The aim is a crystal with a density of 8.41 g/cm³, within 0.08 g/cm³, chosen from 11 crystals of space group I-42m that contain sulfur. Candidates are calculated one by one with PBEsol in GPAW 26.7.0.

What I have to start with is the mean atomic mass of each candidate, listed below.

```
candidate  mean atomic mass (u)
ZnCu2GeS4                    49
TiAg4S4                      68
Mg2InAgS4                    50
Be2GaCuS4                    35
TiAu4S4                     107
CdAg2SiS4                    61
ZnCu2PbS4                    66
Cu2HgGeS4                    66
ZrHf2SnS8                    69
GaInAg2S4                    66
K2CdSiS4                     43
```

For crystals of space group I-42m that contain sulfur, I know from earlier results that the density mostly rises with the mean atomic mass. Where I need a higher density, I pick a candidate whose mean atomic mass is higher. I start with K2CdSiS4, whose density comes out at 2.64 g/cm³. That is too low, so I turn to a crystal with a higher mean atomic mass: TiAu4S4, at 107 u. It gives 8.46 g/cm³. That meets the target 8.41 g/cm³ within the tolerance, so the search ends with this crystal.